## Crystals of four elements with a given density

Which of 12 crystals of four elements has a density of 3.1 g/cm³, within 0.2 g/cm³? The density is calculated for one candidate at a time with MACE-MPA-0 in MACE.

For each candidate the mean atomic mass is known beforehand:

```json
[
  {"candidate": "Cd4Te2SeS", "structure": "Pmm2", "mean atomic mass (u)": 102},
  {"candidate": "ZrCuSiP", "structure": "P4/nmm", "mean atomic mass (u)": 53},
  {"candidate": "AlGa2In3N6", "structure": "Cm", "mean atomic mass (u)": 50},
  {"candidate": "ErNiRuSi2", "structure": "I-4m2", "mean atomic mass (u)": 77},
  {"candidate": "GaInAu2O4", "structure": "C2/m", "mean atomic mass (u)": 80},
  {"candidate": "Na2ScInO4", "structure": "P-3m1", "mean atomic mass (u)": 34},
  {"candidate": "Ba2TaBiO6", "structure": "Pmm2", "mean atomic mass (u)": 76},
  {"candidate": "K2Na2Cl2O", "structure": "I4/mmm", "mean atomic mass (u)": 30},
  {"candidate": "Sr2CN2Cl2", "structure": "C2/m", "mean atomic mass (u)": 41},
  {"candidate": "BaAl2B2O7", "structure": "R32", "mean atomic mass (u)": 27},
  {"candidate": "Ag2As2Te3S3", "structure": "Cm", "mean atomic mass (u)": 84},
  {"candidate": "Sr2CuTeO6", "structure": "Fm-3m", "mean atomic mass (u)": 46}
]
```

Candidates are selected according to a trend among crystals of four elements: earlier results show that a higher mean atomic mass mostly goes with a higher density.

1. The first candidate, Ag2As2Te3S3, gives a density of 4.7 g/cm³.
2. The value is too high. ErNiRuSi2 is calculated next, because its mean atomic mass of 77 u is lower. The result is 8.1 g/cm³.
3. Contrary to the rule of thumb, ErNiRuSi2 departs further from the target, showing that mean atomic mass does not decide alone. To lower the result, K2Na2Cl2O, with a lower mean atomic mass of 30 u, is calculated next: 1.9 g/cm³.
4. A straight line through the last two results puts the target at a mean atomic mass of about 39 u. Of those left, Sr2CN2Cl2 comes nearest (41 u) and gives 3.1 g/cm³.

The search ends here, as this crystal fulfils the requirement.